Task: among 9 crystals of space group Pmm2 that contain phosphorus, find one with a maximum zone-centre phonon frequency without LO shift of 453.6 cm⁻¹, within 5.0 cm⁻¹. I compute one candidate at a time, using PBEsol in the unnamed code.

The bulk modulus of every candidate is already known from earlier calculations. I list them here.

```
candidate   bulk modulus (GPa)
Ga6Sb5P                   54.2
TaGaCd2P4                 72.0
Al6Sb5P                   57.6
GaIn5BiP5                 61.1
AlGa3Bi3P                 49.5
Ga6Sb3AsP2                63.3
AlGaPN                   121.5
GaIn5SbP5                 63.2
Al2In4AsP5                71.0
```

Among crystals of space group Pmm2 that contain phosphorus, a higher bulk modulus has mostly gone with a higher maximum zone-centre phonon frequency without LO shift in earlier results. This guides my choice. I begin with AlGaPN and get a maximum zone-centre phonon frequency without LO shift of 573.2 cm⁻¹. Too high. Moving to a lower bulk modulus, the next choice is Ga6Sb5P (54.2 GPa), which yields 332.6 cm⁻¹. Linear estimate: the target lies near a bulk modulus of 88.0 GPa. The closest remaining candidate is TaGaCd2P4 (72.0 GPa), which gives 397.0 cm⁻¹. The search did not find the crystal. I expect its bulk modulus to be between 72.0 GPa and 121.5 GPa, given the results so far and the rule that guided the search. No untried candidate lies in that window. The nearest was TaGaCd2P4, at 397.0 cm⁻¹.